This search looks for the pressure that gives WMoTe2S2 (P-6m2) a lattice parameter c of 12.754 Å, within 0.030 Å. Each run is a calculation with r2SCAN+rVV10 in VASP 6.6.1. Runs were possible at a fixed set of values, namely 0, 2, 4 and 6 GPa.

A first run at 2 GPa returns 13.050 Å. A known effect guides the next step: pressure usually shortens the lattice parameters. The value so far is too high. So the search moves to 6 GPa. That run gives 12.644 Å. The last two runs define a straight line. It hits the target at roughly 4.9 GPa. At 4 GPa, the nearest setting, the value is 12.816 Å. The two neighbouring settings 4 GPa and 6 GPa enclose the target of 12.754 Å. Yet neither result lands within the tolerance. There is no setting in between to try. The best available is 4 GPa, at 12.816 Å. A linear estimate places the target near 4.7 GPa.

The table that follows sums up the runs, from first to last.

| pressure (GPa) | c (Å) |
|---|---|
| 2 | 13.050 |
| 6 | 12.644 |
| 4 | 12.816 |